Which of 15 crystals that contain iron has a net spin moment per atom of 1.012 μB, within 0.070 μB? To answer this, candidates are calculated one after another with r2SCAN in VASP. The calculations used crystal structures that had been relaxed beforehand with PBE.

Earlier calculations provide the density of states near the Fermi level of each candidate, as listed below.

```
candidate  structure  DOS within 0.2 eV of the Fermi level (states/eV per atom)
Fe3W3Sn2       P-6m2                                                       0.41
AlFe3          Fm-3m                                                       0.95
Fe2RuBiO6         R3                                                       0.49
MnFe2Pt3        P2/m                                                       0.53
TaFePb2O6       Pmm2                                                       0.08
Fe7Co          Im-3m                                                       0.66
LiFeNiPt        Pmmm                                                       0.56
Fe3Ni2          Immm                                                       0.69
Ba2NbFeO6       Pmm2                                                       0.14
FeNiAuPt        Pmmm                                                       0.65
FeMoSbP           Pm                                                       0.61
FePt2Ir      Heusler                                                       1.03
Y2MnFeO6       Fm-3m                                                       0.23
MnFe2Pd3        P2/m                                                       0.53
SrFeSe2N      P4/mmm                                                       0.38
```

Earlier results for crystals that contain iron show that those with a higher density of states near the Fermi level mostly have a larger net spin moment per atom. This was used to guide the choice of the next candidate.

The first calculation, for Fe3Ni2, gives 1.960 μB. The value lies above the target. The next candidate, SrFeSe2N, has a lower density of states near the Fermi level of 0.38 states/eV per atom and gives 0.192 μB. The result is below the target, so we choose a crystal with a higher density of states near the Fermi level, namely Fe7Co (0.66 states/eV per atom). It gives 2.523 μB. A linear estimate from the last two results points to a density of states near the Fermi level of about 0.48 states/eV per atom. The closest remaining candidate is Fe2RuBiO6, with 0.49 states/eV per atom, which gives 0.100 μB. A straight line through the last two results puts the target at a density of states near the Fermi level of about 0.55 states/eV per atom. Of the remaining candidates, LiFeNiPt comes nearest (0.56 states/eV per atom), and it gives 1.033 μB. This crystal meets the target within the tolerance, which ended the search after five runs.